This search looks for the biaxial strain in the (0001) plane at which the density of IrMo (R-3m) comes to 15.60 g/cm³, within 0.05 g/cm³, using PBE in SIESTA. The search is limited to the settings 0, +1.5, +3 and +4.5 %.

The search begins at 0 %, with a result of 15.91 g/cm³.

Because stretching a crystal usually lowers its density, a result that is too high points to +3 % as the next setting. That run gives 15.24 g/cm³.

From a linear estimate on the last two points, the target lies at about +1.4 %. The run at the nearest setting, +1.5 %, gives 15.58 g/cm³.

The result matches the target of 15.60 g/cm³ within the tolerance, and the search stops after three runs.